Maximum zone-centre phonon frequency without LO shift of BN (single layer) as a function of biaxial strain in its plane

For BN (single layer), the maximum zone-centre phonon frequency without LO shift is to be brought to 1233 cm⁻¹ within 8 cm⁻¹ by choosing the biaxial strain in its plane. Runs use PBE in GPAW 26.7.0. The choice is restricted to 0, +1, +2 and +3 %.

A first run is made at 0 %. It gives 1346 cm⁻¹. +1 % comes next and gives 1291 cm⁻¹. The opening run, made at the end of the range, came out too high, which left only one direction to search. A straight line through the two latest points meets the target at roughly +2.1 %. Next is +2 %, the nearest available, giving 1237 cm⁻¹. This is close enough, and the search ends.